We search for the pressure at which the lattice parameter a of BaSnSO2 (P4/mmm) reaches 4.203 Å within 0.003 Å, using PBEsol calculations in VASP. The available settings are limited to 0, 1.5, 3 and 6 GPa.

At 0 GPa, the first calculation yields 4.238 Å. We know that pressure usually shortens the lattice parameters. As the present value is too high, the search continues with 1.5 GPa and obtains 4.221 Å.

The last two runs define a straight line that meets the target at about 3.1 GPa. We therefore calculate at 3 GPa, the nearest option, which gives 4.204 Å. This value is within the tolerance, which ends the search.

All runs from the procedure above appear in the following table in the order we carried them out.

| pressure (GPa) | a (Å) |
|---|---|
| 0 | 4.238 |
| 1.5 | 4.221 |
| 3 | 4.204 |